The task is to find the biaxial strain in the (0001) plane that brings the volume per atom of CrMoCN (P3m1) to 8.949 Å³ within 0.030 Å³. To this end, calculations were performed with r2SCAN+rVV10 in VASP. The runs are restricted to -2, -1, 0, +1 and +2 %, and no other settings are available.

The initial run was made at 0 % and produced 9.209 Å³. Because stretching a crystal usually gives it more volume, a value that is too high indicates which side of the range to pursue. The run at −1 % was chosen on that basis and yields 9.070 Å³.

A linear estimate from the last two results places the target at about −1.9 %. The run was made at −2 %, the closest setting available, and yielded 8.934 Å³. This value agrees with the target of 8.949 Å³ within the tolerance, and the search ends here.